Which of 16 crystals of four elements had a formation energy of −2.9428 eV/atom, within 0.1000 eV/atom? We calculated one candidate after another with PBE in GPAW. For guidance, the mean atomic mass was already available for every candidate, as listed.

| candidate | mean atomic mass (u) |
|---|---|
| NbCrAlC (P6_3mc) | 46.0 |
| SrZr2SnO6 (P4/mmm) | 48.5 |
| Pt3Pb2TeS (R3m) | 165.6 |
| Si2GeSn3N8 (Pm) | 42.6 |
| MgZnCdO3 (P3m1) | 41.7 |
| W2MoSi4Ge2 (C2) | 80.1 |
| GeBiSbTe4 (I-4m2) | 130.5 |
| LaTaSn2O6 (C2/m) | 65.3 |
| Al4CuPtIr2 (Pm) | 93.9 |
| AlGa3Bi2As2 (Cm) | 100.5 |
| BaTiSi3O9 (P-6c2) | 29.5 |
| Mg2Zn2TeS3 (P3m1) | 50.4 |
| Li4InAg3S4 (P-43m) | 49.5 |
| Mg2Cd3Te4S (Cm) | 92.8 |
| ZrTiCr2N4 (P4/mmm) | 37.4 |
| Y2ZrS2N2 (P-6m2) | 51.6 |

Among crystals of four elements, earlier results had shown that the formation energy was mostly higher where the mean atomic mass was higher. We used this to pick candidates. The search began with GeBiSbTe4, at −0.0307 eV/atom. This was too high, so the next candidate had a lower mean atomic mass: BaTiSi3O9, at 29.5 u. It gave −2.8737 eV/atom. This was the crystal being looked for, and the search ended there.